A series of r2SCAN calculations in the unnamed plane-wave code was undertaken to establish the strain along [001] under uniaxial stress at which the volume per atom of Nb2O5 (C2/m) lies within 0.010 Å³ of 13.850 Å³. Runs are possible at -3, -2, -1 and 0 % and at no other settings.

The initial run was made at -1 % and produced 13.934 Å³. The value obtained so far is too high. Since stretching a crystal usually gives it more volume, the next run was made at -3 %, which gives 13.751 Å³. On a straight-line estimate through the last two results, the target lies at about -1.9 %. The next run was therefore made at -2 %, the nearest possible setting, and gave 13.843 Å³. The run at -2 %, with 13.843 Å³, satisfies the target of 13.850 Å³. In total, three runs were made.